Calculations with PBE, performed in VASP 6.6.1, are used to find the share of Sb replaced by Bi that brings the lattice parameter a of Ga3InSb3P (R3m) to 8.75 Å within 0.01 Å. Runs can be carried out at 0, 33.3, 66.7 and 100 % and at no other settings.

Starting at 66.7 %, the calculation yields 8.82 Å. With the value too high and the direction of change not yet known, a second setting, 100 %, is tried. This gives 8.91 Å. A straight line through the last two results reaches the target at about 41 %. The nearest available setting, 33.3 %, gives 8.74 Å. The target value, 8.75 Å, is thus reached within the tolerance, and the search was stopped.